At which pressure does the effective electron mass of TiO2 (P4_2/nmc) reach 0.692 mₑ, within 0.004 mₑ? This is determined by calculations with PBE in SIESTA. No settings other than 0, 4, 8 and 16 GPa were considered in the calculations.

At 0 GPa, the first run yields 0.747 mₑ. The extreme setting used first gave too high a value. Consequently, only the settings on one side were left to be tried, and the run with 4 GPa followed, yielding 0.718 mₑ.

The target is estimated at about 7.6 GPa by a straight line through the two latest runs. The nearest setting that can be used is 8 GPa, and it gives 0.694 mₑ. This value lies within the tolerance, so the search was concluded after three runs.